A transverse strain of 0.292 %, within 0.050 %, was sought for MgF2 (rutile) by varying the strain along [001] under uniaxial stress. All runs were performed with LAK in VASP. Calculations can be performed only at the following settings: -2, -1, +1 and +2 %.

The search was begun at +2 %, where -0.537 % was obtained. Because a crystal that is stretched in one direction usually shrinks across it, a value that is too low indicates on which side the next setting should lie. Accordingly, -1 % was tried, with a result of 0.272 %. The target of 0.292 % was thus met within the tolerance, and no further runs were made.